## Setting the volume per atom of MgCl2 (rutile): a search over biaxial strain in the (001) plane

MgCl2 (rutile): the biaxial strain in the (001) plane is sought at which the volume per atom equals 22.356 Å³ within 0.050 Å³. Runs use MACE-MPA-0 in MACE 0.3.16. Runs are available only at -2, -1, 0, +1 and +2 %.

At 0 % the result is 22.496 Å³. Current result: too high. Because stretching a crystal usually gives it more volume, the search moves to -2 %. Result: 21.986 Å³. By a linear estimate the target lies at about -0.5 %. The next run is at the nearest available setting, -1 %: 22.234 Å³. Result: no suitable setting. The target, 22.356 Å³, is bracketed by -1 % and 0 %, which are adjacent among the available settings. Neither is within tolerance. The nearest value, 22.234 Å³, comes from -1 %. Interpolating linearly gives about -0.5 %.